The aim is to find, among 17 crystals of space group Pm, one with a formation energy of -0.4483 eV/atom to within 0.1000 eV/atom. Each candidate is calculated in turn with LDA in Quantum ESPRESSO 7.5.

The known mean atomic mass of all candidates is listed in the following table.

```json
[
  {"candidate": "AlInBiP", "mean atomic mass (u)": 95.4},
  {"candidate": "ZrMoO5", "mean atomic mass (u)": 38.2},
  {"candidate": "TaSiC2", "mean atomic mass (u)": 58.3},
  {"candidate": "Zr3Hf3C2N2", "mean atomic mass (u)": 86.1},
  {"candidate": "Zr3HfSi4", "mean atomic mass (u)": 70.6},
  {"candidate": "In7BAs2P6", "mean atomic mass (u)": 71.9},
  {"candidate": "Nb2W3C2N3", "mean atomic mass (u)": 80.3},
  {"candidate": "AlInSbP", "mean atomic mass (u)": 73.6},
  {"candidate": "Zr6HfTaSi8", "mean atomic mass (u)": 70.7},
  {"candidate": "Cu3Ag2AuSn2", "mean atomic mass (u)": 105.1},
  {"candidate": "Zr5Nb3", "mean atomic mass (u)": 91.9},
  {"candidate": "Ni2PdPtGe4", "mean atomic mass (u)": 88.7},
  {"candidate": "FeCo2NiB4", "mean atomic mass (u)": 34.5},
  {"candidate": "BaCaZr2O6", "mean atomic mass (u)": 45.6},
  {"candidate": "TaNbV2O8", "mean atomic mass (u)": 42.0},
  {"candidate": "Hf5GeN8", "mean atomic mass (u)": 76.9},
  {"candidate": "Ta2VPO10", "mean atomic mass (u)": 43.1}
]
```

For crystals of space group Pm, earlier results link a higher mean atomic mass to a higher formation energy in most cases. Candidates are picked with this in mind.

The first candidate is AlInBiP, and its formation energy comes out as -0.0676 eV/atom. To bring the value down, the next candidate has a lower mean atomic mass. This is Ni2PdPtGe4 at 88.7 u, giving -0.4425 eV/atom. With this, the crystal that was looked for is found.